## Picking out a crystal of wanted maximum atomic spin moment from crystals that contain tellurium

We search 8 crystals that contain tellurium for one with a maximum atomic spin moment of 3.3 μB, within 0.1 μB, computing candidates one by one with PBEsol in VASP 6.6.1. The table below lists the mean nearest-neighbour distance for each candidate, as known from earlier calculations.

```
candidate           mean nearest-neighbour distance (Å)
SmSbTe (P4/nmm)                                    3.11
FeAuTe2 (Cm)                                       2.54
Ho2TeO2 (P-3m1)                                    2.44
TaFeTe2O2 (Cmmm)                                   2.24
V2MnCuTe7 (C2)                                     2.59
MnCu2GeTe4 (I-42m)                                 2.56
TlFeNiTeS (C222_1)                                 2.47
Li3Ni3TeO8 (R-3m)                                  1.99
```

For crystals that contain tellurium, earlier results mostly pair a larger mean nearest-neighbour distance with a larger maximum atomic spin moment. Candidates are picked with this in mind.

First up is SmSbTe: 5.3 μB.

With the result too high, we turn to V2MnCuTe7, which has a smaller mean nearest-neighbour distance (2.59 Å). Result: 3.3 μB.

With this result, the crystal that was looked for is found after two runs.